Which of 11 crystals of space group R-3 has an elastic constant C11 of 191 GPa, within 10 GPa? We calculate the elastic constant C11 with SevenNet-l3i5 in SevenNet 0.13.0, one candidate at a time.

Here is the mean nearest-neighbour distance for each candidate, taken from earlier calculations.

```
candidate	mean nearest-neighbour distance (Å)
Y2ScAlO6	2.0082
Al3GaO6	1.8784
Lu2ScAlO6	1.9991
Al3GaS6	2.3938
La3Pd2	3.0082
La2HfPbO6	2.2018
Lu3AlO6	2.0231
ScAlO3	1.9362
ScAl3O6	1.8983
Al3GaSe6	2.5630
Lu3GaO6	2.0785
```

Earlier results for crystals of space group R-3 show that a larger mean nearest-neighbour distance mostly goes with a lower elastic constant C11. This guides the choice.

The search begins with Lu3GaO6, which gives 274 GPa. Since the result is too high, we choose a crystal with a larger mean nearest-neighbour distance. This is Al3GaS6, at 2.3938 Å. Its result is 146 GPa. A straight line through the last two results reaches the target at a mean nearest-neighbour distance near 2.2830 Å. The closest candidate still left is La2HfPbO6 (2.2018 Å), which gives 184 GPa. So this is the crystal we were looking for.